Using PBE+rVV10L in VASP, I searched for the share of Ga replaced by Al at which the effective hole mass of GaInSe2 (single layer) equals 3.101 mₑ, within a tolerance of 0.020 mₑ. For the structures themselves, I relied on an earlier relaxation with PBEsol. Only the settings 0, 33.3, 66.7 and 100 % can be run, and no values in between.

The first run, at 33.3 %, gave 2.732 mₑ. This value is too low. As one run does not show which way to go, I tried 100 % next, which gave 3.090 mₑ. As this is within the tolerance, no further runs were needed. The search took two runs in total.